# Effect of share of Sn replaced by Si on the mean nearest-neighbour distance of SnC (zinc blende)

Target: a mean nearest-neighbour distance of 1.890 Å for SnC (zinc blende), within 0.020 Å. Setting varied: share of Sn replaced by Si. Method: LAK in VASP. Keep in mind that the calculations are available at 0, 25, 50, 75 and 100 % and at no other settings.

A first calculation at 50 % returns 1.998 Å.

That is too high, and a single run does not tell us which way to move. A second run at 100 % gives 1.891 Å.

That result is close enough to the target, and the search ends.